Which of 11 crystals that contain boron has a density of states near the Fermi level of 0.25 states/eV per atom, within 0.03 states/eV per atom? The density of states near the Fermi level is calculated with PBEsol in Elk 10.4.9, one candidate at a time. These calculations start from structures relaxed with PBE.

For every candidate, the mean atomic mass is already known:

```
candidate         mean atomic mass (u)
TiReB (Fmmm)                     81.63
HfB2 (P6/mmm)                    66.70
TaB2 (P6/mmm)                    67.52
MnBC (P-6m2)                     25.92
YB6 (Pm-3m)                      21.97
InBAs2 (P3m1)                    68.87
NbReB (Fmmm)                     96.64
LaB6 (Pm-3m)                     29.11
Hf4Mo2BN (P-3m1)                116.33
MgNi3B (Pm-3m)                   42.24
MgB2 (P6/mmm)                    15.31
```

For crystals that contain boron, the mean atomic mass and the density of states near the Fermi level tend to rise together. Earlier results show that a higher mean atomic mass mostly means a higher density of states near the Fermi level. The search follows that hint. First up is TaB2, with a result of 0.34 states/eV per atom. That is too high, so the next candidate should have a lower mean atomic mass. The choice is MgNi3B, whose mean atomic mass is 42.24 u. It gives 0.76 states/eV per atom. Against expectation, the result for MgNi3B drifts away from the target. So the mean atomic mass is only part of the picture. The search carries on. Since the result is too high, I moved to MgB2, whose mean atomic mass is lower at 15.31 u, and this gives 0.23 states/eV per atom. It lies within the tolerance, so this is the crystal that was sought. The search took three runs.